For BiSb3Te4Se2 (single layer), we seek the strain along the line at right angles to a shortest lattice vector under uniaxial stress that yields a mean nearest-neighbour distance of 2.960 Å to within 0.001 Å, by means of PBEsol calculations in GPAW 26.7.0. Runs are available exclusively at -0.8, 0, +0.8 and +1.6 %, and no intermediate settings were examined.

An initial run at 0 % yields 2.963 Å. The present value is too high. Because stretching a crystal usually moves its atoms apart, the appropriate next setting is -0.8 %, and this yields 2.960 Å. The result agrees with 2.960 Å to within the tolerance, so the search ends here, after two runs in total.